Goal: find the pressure at which the mean nearest-neighbour distance of Ba2FePbO6 (Fm-3m) reaches 2.135 Å, within 0.003 Å. We run r2SCAN calculations in VASP. The only settings we can calculate are 0, 3, 6, 9 and 12 GPa.

We begin with 0 GPa, which yields 2.156 Å. So far the value is too high, and pressure usually brings the atoms closer together. This points to 3 GPa as the next setting. It gives 2.142 Å. Right direction, too short a step. The next run at 6 GPa gives 2.129 Å. The search ends here without a setting that fits. Results for 3 GPa and 6 GPa lie on either side of 2.135 Å, and neither is close enough. Of the two, 6 GPa is closest, giving 2.129 Å. Interpolating linearly between them gives about 4.6 GPa.

Below, every run from this note appears in the order of execution.

```
pressure (GPa),mean nearest-neighbour distance (Å)
0,2.156
3,2.142
6,2.129
```